The question is which biaxial strain in the (001) plane gives K2NiO2 (I4/mmm) a band gap of 0.583 eV, allowing a deviation of 0.008 eV. I answer it with VASP 6.6.1, at the PBEsol level. I can only run calculations at the following settings: -3, -2, -1 and 0 %.

The first run, at -3 %, gives 0.526 eV. I began at an extreme setting, and the value came out too low. That leaves the settings on a single side, and of these I take -2 % next. The result is 0.580 eV. This result lies close enough to 0.583 eV, and the search ends after two runs.